Matching a required minimum direct gap within a set of crystals that contain tantalum

The task: among 12 crystals that contain tantalum, find one with a minimum direct gap of 3.626 eV, give or take 0.070 eV. Each candidate is calculated separately with PBEsol, using SIESTA. The atomic positions and cell shapes were taken from a relaxation with LDA. Each candidate's mean atomic mass is known in advance and listed here.

| candidate | structure | mean atomic mass (u) |
|---|---|---|
| TaAlSi2O8 | I-4m2 | 33 |
| Ba2TaBiO6 | I4/m | 76 |
| YTaSi2O8 | I-4m2 | 38 |
| YScTa2O8 | P2 | 52 |
| Ca2TaBiO6 | I4/m | 57 |
| TaNbO5 | Pmn2_1 | 51 |
| YTaO4 | P2/c | 56 |
| Sr2TaBiO6 | I4/m | 66 |
| Ta2O5 | Cmmm | 63 |
| ScTaSi2O8 | I-4m2 | 34 |
| TaNbB2O8 | I-4m2 | 35 |
| LaTaO4 | P2_1/c | 64 |

To choose the next candidate, we use a trend from earlier results for crystals that contain tantalum: where the mean atomic mass is higher, the minimum direct gap is mostly smaller.

First up is TaNbO5, with a result of 2.599 eV. Since the result is too low, TaAlSi2O8 comes next. Its mean atomic mass of 33 u is lower. The calculation gives 4.329 eV. Using a linear estimate through the last two points, we aim for a mean atomic mass of about 40 u. That leads us to YTaSi2O8, with 38 u, and the result is 3.641 eV. This crystal fits the target, and the search is done.